**Zn2TeS (P3m1): finding the biaxial strain in the (0001) plane that gives a chosen density**

The question is which biaxial strain in the (0001) plane gives Zn2TeS (P3m1) a density of 5.017 g/cm³, to within 0.007 g/cm³. I answered it with Stillinger-Weber calculations in LAMMPS. Runs are only available at -3, -2, -1 and 0 %.

Starting at 0 %: 4.966 g/cm³. Stretching a crystal usually lowers its density. With the current value too low, that points to -1 %, and the run there gives 5.017 g/cm³. This is within the tolerance, and the search is done.